**Reaching a target mean nearest-neighbour distance in TaMo3S8 (Imm2) by adjusting the biaxial strain in the (010) plane**

The question here is at which biaxial strain in the (010) plane the mean nearest-neighbour distance of TaMo3S8 (Imm2) reaches 2.455 Å, within 0.002 Å. We answer it with rev-vdW-DF2 calculations in VASP. The available settings are limited to 0, +1.5, +3 and +4.5 %.

We start at 0 % and get 2.421 Å. Our current value is too low, and stretching a crystal usually moves its atoms apart. The search therefore moves to +3 %, which gives 2.442 Å. A linear estimate from the last two runs points to about +4.9 %. The nearest setting we can use is +4.5 %, and it gives 2.454 Å. That is within the tolerance, so the search ends here.